### Which of the crystals of space group Cm has the wanted minimum direct gap

Question: which of 16 crystals of space group Cm has a minimum direct gap of 2.1 eV, within 0.1 eV? The minimum direct gap is calculated with HSE06@PBE in GPAW 26.7.0, one candidate at a time. Relaxation of the structures was done earlier, with PBE+D3(BJ).

Candidates and their known mean atomic mass:

| candidate | mean atomic mass (u) |
|---|---|
| BiSbCl | 122 |
| WMo3Se3S5 | 72 |
| ZnSnS2 | 62 |
| Bi2Sb2Te5Se | 138 |
| Ga5In3TeSe7 | 86 |
| AlGa2InS6 | 47 |
| Ga4Te2SeS | 81 |
| Ga3In3Se4S2 | 78 |
| In2Se2S | 84 |
| Ga3InSe4 | 80 |
| MgHgBr2Cl2 | 76 |
| GaB3AsN3 | 27 |
| W4Se7S | 110 |
| AsPN2Cl4 | 34 |
| BeSnS2 | 48 |
| Sn3SeS5 | 66 |

For crystals of space group Cm, earlier results indicate that the minimum direct gap is mostly smaller where the mean atomic mass is higher. The search uses this to decide which candidate to try.

First candidate: Ga4Te2SeS, with 1.1 eV. That is too low. So the next candidate has a lower mean atomic mass: AlGa2InS6, with 47 u. It gives 2.1 eV. That matches 2.1 eV. Search done after two runs.